One of 13 crystals of space group P-3m1 is wanted with an elastic constant C44 of 97.8 GPa, within 4.0 GPa. Candidates are calculated one at a time with SevenNet-0, using SevenNet 0.13.0.

What earlier calculations tell us about the mean nearest-neighbour distance of the candidates is summarised in this table.

```
candidate    mean nearest-neighbour distance (Å)
LaLuAl2O6                                  1.953
Mg4ZnCdO6                                  2.154
Ti2InN3                                    2.175
Nb2GeO6                                    2.085
Ni2RuSi6                                   2.355
Hf3Mo3C2N4                                 2.248
Al6Co2NiRu3                                2.527
Bi2O3                                      2.415
K5LiF6                                     2.589
Ni3PtSi2                                   2.386
In8Cu5Au3                                  2.669
Fe3Co2Ni                                   2.456
Sc3C2Br                                    2.382
```

The choice is guided by a trend seen in earlier results for crystals of space group P-3m1: those with a larger mean nearest-neighbour distance mostly have a lower elastic constant C44.

1. To start with, Mg4ZnCdO6 is calculated and gives 56.8 GPa.
2. Being too low, the result points towards a smaller mean nearest-neighbour distance, so LaLuAl2O6 is tried next. Its mean nearest-neighbour distance is 1.953 Å, and it yields 113.4 GPa.
3. Joining the last two results with a straight line points to a mean nearest-neighbour distance of about 2.008 Å. Among those still untried, Nb2GeO6 (2.085 Å) is nearest, and its result is 95.9 GPa.

This result is close enough to the target of 97.8 GPa, which makes this crystal the one sought.